**How the maximum gap near the Fermi level of ScInSi2O7 (C2) depends on share of O replaced by N: status of the search**

The question for ScInSi2O7 (C2) is at which share of O replaced by N its maximum gap near the Fermi level reaches 2.038 eV, within 0.004 eV. I am answering it with PBEsol calculations in VASP. I can only run calculations at the following settings: 0, 4.76, 7.14 and 14.29 %.

My first calculation was at 0 %. The result is 3.587 eV. Since the first value, taken at one end of the available settings, was too high, the remaining candidates all lie on a single side. Next comes 4.76 %, and it gives 2.087 eV. I kept going in the same direction, to 14.29 %, since the last step was not large enough. This gave 2.037 eV. Since this is within the tolerance, no further runs were needed. Interpolated between my runs, a value of exactly 2.038 eV corresponds to roughly 14.10 %.

I have collected every run mentioned above in the following table, in the order in which I made them.

| share replaced (%) | max. gap near the Fermi level (eV) |
|---|---|
| 0 | 3.587 |
| 4.76 | 2.087 |
| 14.29 | 2.037 |